Finding the share of As replaced by N that gives Ga3In2As5 (C2) a wanted density

The task: find the share of As replaced by N at which Ga3In2As5 (C2) has a density of 6.0 g/cm³, to within 0.1 g/cm³. Each run is a PBEsol calculation in the unnamed plane-wave code. Only the settings 0, 40, 60, 80 and 100 % are available for runs.

We start at 60 % and get 6.2 g/cm³.

We are too high, and a single run says nothing about the direction. So we also run at 100 %, which gives 6.6 g/cm³.

A straight line through the last two runs reaches the target at about 40 %. The nearest available setting is 40 %, which gives 6.0 g/cm³.

This is within the tolerance, so the search stops here.